**Worked example: tuning the lattice parameter a of Cd4SeS3 (Cm) through the share of S replaced by Te**

Problem: at which share of S replaced by Te does the lattice parameter a of Cd4SeS3 (Cm) reach 16.65 Å, within 0.07 Å? We answer this with PBEsol+D3(BJ) calculations in SIESTA 5.4.2. Calculations are available only at the following settings: 0, 33.3, 66.7 and 100 %.

At 66.7 %, the first result is 16.15 Å.

Because the result is too low and one run gives no direction, we add a run at 0 %, which yields 15.30 Å.

Wrong direction, then. A run at 100 %, on the opposite side, gives 16.63 Å.

Since this result is within the tolerance of the target, no further run is needed.